# Pressure and the volume per atom of Si3GeO8 (Pmmm)

Calculations with PET-OMAD-S in UPET show at which pressure the volume per atom of Si3GeO8 (Pmmm) comes to 8.106 Å³, within 0.020 Å³. The calculations can be done at 0, 5, 10 and 15 GPa only.

The search begins at 0 GPa, with a result of 8.247 Å³. The current result is too high. Because pressure lowers the volume per atom, the search turned to 5 GPa, which gave 8.098 Å³. This matches the target within the tolerance, so the search ends after two runs.